The question is which pressure brings the density of states near the Fermi level of Mn2SeO (R-3m) to 0.50 states/eV per atom, within 0.01 states/eV per atom. Calculations with PBEsol in Quantum ESPRESSO 7.5 answer it. The available settings are 0, 5, 10 and 15 GPa. No others can be run.

Starting at 0 GPa yields 0.45 states/eV per atom. The first setting lay at the edge of the range. The resulting value was too low. The search could only continue in one direction. It continued with 5 GPa. The value there is 0.46 states/eV per atom. Right direction, too small a step. The next setting is 10 GPa. It yields 0.50 states/eV per atom. The result lies within the tolerance. No further runs are needed.

Below is the full list of runs, from first to last.

| pressure (GPa) | DOS within 0.2 eV of the Fermi level (states/eV per atom) |
|---|---|
| 0 | 0.45 |
| 5 | 0.46 |
| 10 | 0.50 |